The question was at which share of Ni replaced by Co the density of states near the Fermi level of AlNi (R-3m) would reach 0.476 states/eV per atom, within 0.008 states/eV per atom, and we answered it with PBEsol calculations in VASP 6.6.1. Only the settings 0, 6.25, 12.5 and 25 % are admissible for the calculations.

To begin with we ran at 6.25 %, and the result was 0.517 states/eV per atom.

The value so far was too high. One point could not tell us the direction, so a second run at 25 % was needed, and it gave 0.628 states/eV per atom.

Since the last step made things worse, we switched to the other side with a run at 0 % and got 0.474 states/eV per atom.

So we had hit the target within the tolerance and stopped.